In this example we ask which of 11 crystals of four elements has an effective hole mass of 2.56 mₑ, within 0.09 mₑ. The effective hole mass is calculated for one candidate at a time, using PBE in VASP.

Before we begin, it is helpful to see the band gap of each candidate. The values in the table come from earlier calculations.

```json
[
  {"candidate": "Rb2Au2I3Cl3", "structure": "Fmm2", "band gap (eV)": 0.630},
  {"candidate": "CsRb5Br2O2", "structure": "I4/mmm", "band gap (eV)": 0.323},
  {"candidate": "Y2AlBN4", "structure": "Cm", "band gap (eV)": 1.802},
  {"candidate": "BaMg2AsP", "structure": "P4mm", "band gap (eV)": 1.124},
  {"candidate": "Ge5Te3SeS", "structure": "I4mm", "band gap (eV)": 0.300},
  {"candidate": "Mg2GaIn3O8", "structure": "R-3m", "band gap (eV)": 1.881},
  {"candidate": "CsSnI2Cl", "structure": "Pmmm", "band gap (eV)": 1.724},
  {"candidate": "BaAl2SnO6", "structure": "R32", "band gap (eV)": 0.308},
  {"candidate": "Sc2HfGeO7", "structure": "Cm", "band gap (eV)": 4.298},
  {"candidate": "NbPbAsO6", "structure": "P312", "band gap (eV)": 1.256},
  {"candidate": "NaLiNb2O4", "structure": "P-3m1", "band gap (eV)": 1.530}
]
```

Earlier results for crystals of four elements show that those with a larger band gap mostly have a larger effective hole mass. We use this trend to guide our choice. For the first run we choose NbPbAsO6, and obtain 0.63 mₑ. We are below the target, so we look for a larger band gap. The choice falls on Mg2GaIn3O8, with 1.881 eV, which gives 1.41 mₑ. Because this is too low, the next run is for Sc2HfGeO7, a crystal with a larger band gap (4.298 eV). It yields 3.31 mₑ. At this point the search has no crystal to propose. With 2.56 mₑ as the goal, the results so far and the rule we followed indicate a band gap between 1.881 eV and 4.298 eV for the wanted crystal. None of the remaining candidates has a value in that range. For reference, the closest result was that of Sc2HfGeO7, at 3.31 mₑ.